Which of 10 crystals that contain tantalum has a longitudinal speed of sound of 5.9 km/s within 0.1 km/s? To answer this, candidates were calculated one after another using PBEsol as implemented in the unnamed code. Known values of mean atomic mass for the candidates are collected in the table below.

```
candidate           mean atomic mass (u)
Hf3TaSiC (Aem2)                    126.1
Ti2TaRu3 (P4/mmm)                   96.6
Ta2VN3 (P-62m)                      75.8
TaVN2 (Imm2)                        65.0
TaNbP2 (Pmma)                       84.0
TiTaGe2 (P4mm)                      93.5
HfTaNb2C4 (P4/mmm)                  74.2
Hf3TaC4 (Pm-3m)                     95.6
Ta2MoC3 (P-3m1)                     82.3
TaAgO3 (R-3c)                       67.4
```

The choice of the next candidate draws on earlier results for crystals that contain tantalum, in which a higher mean atomic mass was mostly accompanied by a lower longitudinal speed of sound. The first calculation, for Ta2VN3, yields a longitudinal speed of sound of 7.0 km/s. Being above the target, this result points to a higher mean atomic mass. Ti2TaRu3, with 96.6 u, was therefore calculated next and gives 5.9 km/s. This crystal is therefore the one sought, and the search ends here.